Target: a mean nearest-neighbour distance of 2.0116 Å ± 0.0006 Å for GaInN2 (R3m). Runs with PET-OMat-S in UPET vary the strain along [0001] under uniaxial stress until the target is met. Runs are possible only at -1, -0.5, 0, +0.5 and +1 %.

The first run, at 0 %, gives 2.0165 Å.

With the value too high, the search turns to −1 %, because stretching a crystal usually moves its atoms apart. The run gives 2.0112 Å.

This lies within the tolerance, so the search ends after two runs.